# Thickness of a film with (001) faces and the minimum direct gap of TiO2 (rutile)

At which thickness of a film with (001) faces does TiO2 (rutile) reach a minimum direct gap of 2.923 eV, to within 0.030 eV? This is settled by r2SCAN calculations run in the unnamed code. Only 5.8, 8.8, 11.7 and 14.6 Å are available as settings for the runs.

Starting point 14.6 Å yields 2.670 eV. Since the opening run already used the extreme setting and fell short, the search can only move one way from here. Running 8.8 Å next: 2.944 eV. Close enough to 2.923 eV. Done after two runs.